This section describes a search for the strain along [001] under uniaxial stress that brings the volume per atom of VRh3 (Cu3Au type) to 13.023 Å³, with a tolerance of 0.006 Å³. All runs use LDA in VASP. Runs are restricted to the settings 0, +0.8, +1.6 and +2.4 %.

At +1.6 %, a value of 13.066 Å³ is obtained in the first run. The value obtained so far is too high. Since stretching a crystal usually gives it more volume, the next run is made with 0 %, which gives 12.981 Å³. The last two runs are joined by a straight line, which meets the target at roughly +0.79 %. A run at +0.8 %, the nearest available setting, yields 13.023 Å³. The target is thereby met within the tolerance, so no further runs are made.